The task is to find the biaxial strain in the (001) plane at which the mean nearest-neighbour distance of Y2ScInN4 (P2/m) reaches 2.3347 Å, to within 0.0010 Å. Calculations with PET-OMat-S in UPET 0.3.1 are used to answer it. The settings that can be calculated are -2.4, -1.6, -0.8 and 0 %. Values in between cannot be run.

Starting at 0 %, the value obtained is 2.3536 Å. Because stretching a crystal usually moves its atoms apart, a value that is too high points towards −0.8 %. That setting is run next and yields 2.3439 Å. A straight line through the last two runs suggests −1.56 %. The nearest setting that can be used is −1.6 %, giving 2.3344 Å. This is within tolerance of the target, so the search ends after three runs.